For NaSrTa2O6 (Cmmm), the biaxial strain in the (001) plane is sought at which the density comes to 7.81 g/cm³, with a tolerance of 0.02 g/cm³. Each run uses LDA as implemented in VASP. The available runs are restricted to the settings -2, -1, 0, +1 and +2 %.

The initial run is made at +2 % and gives 7.46 g/cm³. As the current value is too low and stretching a crystal usually lowers its density, the search moves to 0 %. The result there is 7.69 g/cm³. Drawing a straight line through the two most recent results gives about -1.0 % for the target. The run at -1 %, the nearest available setting, gives 7.81 g/cm³. With this result the target of 7.81 g/cm³ is met within the tolerance, and the search ends.